Goal for InCuO2 (P6_3/mmc): find the biaxial strain in the (11-20) plane that gives a volume per atom of 13.593 Å³, to within 0.020 Å³. Runs are done in UPET at the PET-MAD-S 1.6+D3(BJ) level. We can set up runs at -1.6, -0.8, 0, +0.8 and +1.6 % and at no other setting.

Run 1, at 0 %, yields 13.499 Å³. Current value too low. As stretching a crystal usually gives it more volume, +1.6 % is the setting to try now. It gives 13.715 Å³. The last two runs, joined by a straight line, put the target near +0.70 %. Next is +0.8 %, the nearest available, with 13.604 Å³. This meets the target of 13.593 Å³. Search ends.